## Finding the biaxial strain in the (110) plane that sets the mean nearest-neighbour distance of Al2NiCu (P4/mmm)

Question: at which biaxial strain in the (110) plane does the mean nearest-neighbour distance of Al2NiCu (P4/mmm) reach 2.5255 Å, within 0.0060 Å? We answer this with PBE calculations in VASP. Runs are only possible at -4.5, -3, -1.5 and 0 %.

We start at -1.5 %. The result is 2.4874 Å.

The last result is too low. The relevant physics is that stretching a crystal usually moves its atoms apart. 0 % lies on the side this suggests. Its result is 2.5242 Å. This matches 2.5255 Å within the tolerance. No further runs are needed.